### Crystals that contain gallium: locating a crystal with a prescribed band gap

To identify a crystal with a band gap of 1.02 eV (tolerance 0.07 eV) among 13 crystals that contain gallium, MS2 calculations were run in VASP for one candidate at a time. For each candidate, the formation energy was already available from earlier calculations and is listed here.

```
candidate       structure  formation energy (eV/atom)
AlGaSbAs       I2_12_12_1                       -0.31
GaBSbN             Pmn2_1                        0.05
Al3Ga2Sb4As          Imm2                       -0.24
Ga2Pt        antifluorite                       -0.60
Y2GaInN4            I-4m2                       -0.83
GaBPN              Pmn2_1                       -0.48
Al2Ga2AsP3           Amm2                       -0.56
ScGaN2               Pmmn                       -1.06
GaInSb2              C222                        0.00
AlGaBiAs       I2_12_12_1                       -0.17
AlGaAsP               R3m                       -0.51
MnGa4               Im-3m                       -0.20
Al3GaAs2P2             Pm                       -0.60
```

Among crystals that contain gallium, earlier results showed that the band gap was mostly smaller where the formation energy was higher, and candidates were chosen accordingly.

Starting with MnGa4, we obtained 0.00 eV. As the last result was too low, the search moved to a lower formation energy and took Al3GaAs2P2 (-0.60 eV/atom), giving 1.78 eV. A linear estimate from the two most recent results put the target near a formation energy of -0.43 eV/atom. The closest remaining candidate was GaBPN, with -0.48 eV/atom, which yielded 1.38 eV. From the last two results, a straight line indicated a formation energy of about -0.37 eV/atom. Of the crystals not yet calculated, AlGaSbAs (-0.31 eV/atom) was closest and gave 1.03 eV. With this result, the crystal that was looked for had been found.